We want the pressure at which KTcO4 (I4_1/a) has a lattice parameter a of 5.5584 Å, within 0.0200 Å. The calculations for this are done with PBE in the unnamed plane-wave code. The available settings are 0, 3, 6, 9 and 12 GPa, and runs can only be done at these values.

The first run, at 0 GPa, gives 5.7859 Å. So far the value is too high. Here some physics helps: pressure usually shortens the lattice parameters. Following that, we try 3 GPa and get 5.5719 Å. This result is within the tolerance, and we are done after two runs.